Volume per atom of AlAgS2 (P3m1) as a function of strain along [0001] under uniaxial stress

At which strain along [0001] under uniaxial stress does the volume per atom of AlAgS2 (P3m1) come to 18.591 Å³, within a tolerance of 0.010 Å³? This is established through calculations with PBE using VASP. Results can be obtained at -0.75, 0, +0.75 and +1.5 %, and at no other settings.

The search begins at +0.75 %, where the result is 18.717 Å³. It is known that stretching a crystal usually gives it more volume. As the value at this stage is too high, the search proceeds to 0 %, which gives 18.652 Å³. A linear estimate based on the last two results places the target near -0.70 %. The run is therefore made at -0.75 %, the closest available setting, and yields 18.591 Å³. The result is therefore close enough to the target of 18.591 Å³, and the search ends after three runs.

The following table summarizes all runs in the order in which they were performed.

```
strain (%),volume per atom (Å³)
0.75,18.717
0,18.652
-0.75,18.591
```